**Selection of crystals that contain lead by Debye temperature**

Among 15 crystals that contain lead, a crystal with a Debye temperature of 245 K within 6 K is sought. The Debye temperature is obtained for one candidate after another from PET-OMAD-S calculations in UPET. Earlier calculations provide the mean nearest-neighbour distance for each candidate. These values are given in the following table.

```
candidate,structure,mean nearest-neighbour distance (Å)
SrPb3,Cu3Au type,3.4957
Ag3Pb,Cu3Au type,3.0115
LaPdPb2,P4/mmm,3.2612
Ge7Pb3,R3m,2.5716
SrW2PbO8,I-4,1.9259
BaMo2PbO8,I-4,1.9247
PbIF,P4/nmm,2.8066
Si3Pb,Fmm2,2.4297
PdPtPbSb,P3m1,2.7407
CaPb3Se4,Pm-3m,3.0294
Pd6SnPb,Fm-3m,2.8323
GeSn2Pb,P3m1,2.7272
Nb2PbO6,P-31m,2.0492
Pd4Ge2SnPb,Cc,2.5678
MgSn2PbTe4,Imma,3.0804
```

Within crystals that contain lead, earlier results show a lower Debye temperature for most of those with a larger mean nearest-neighbour distance. This serves as a guide in choosing among the candidates.

1. The initial candidate is Si3Pb, which gives 261 K.
2. Since the result exceeds the target, the next candidate should have a larger mean nearest-neighbour distance. This is Pd4Ge2SnPb (2.5678 Å), which gives 243 K.

This crystal matches the target of 245 K within the tolerance. The search ends after two runs.